Objective: identify which of 12 crystals of two elements has a Fermi velocity of 11.3 ×10⁵ m/s, within 0.2 ×10⁵ m/s. The Fermi velocity is calculated for one candidate at a time with TPSS in VASP 6.6.1. Prior to these calculations, all structures were relaxed with PBE. Known values of mean atomic mass for all candidates:

```
candidate	structure	mean atomic mass (u)
PbBi	CsCl type	208
Pt2Ru	CdI2 type	164
Mg2Ni	antifluorite	36
Fe2Ni	P-3m1	57
Al2Mo	I4/mmm	50
NbP	WC type	62
VNi2	Immm	56
WN	I4/mmm	99
Ag2Pt	I4/mmm	137
CoAg3	R-3m	96
NbW	CsCl type	138
NbC	WC type	52
```

Selection rule, valid for crystals of two elements: a higher mean atomic mass mostly indicates a higher Fermi velocity, according to earlier results. The search begins with VNi2, which gives 3.4 ×10⁵ m/s. To raise the result, PbBi is chosen, whose mean atomic mass is higher (208 u). Its value is 11.2 ×10⁵ m/s. The search is complete: the crystal sought has been identified after two runs.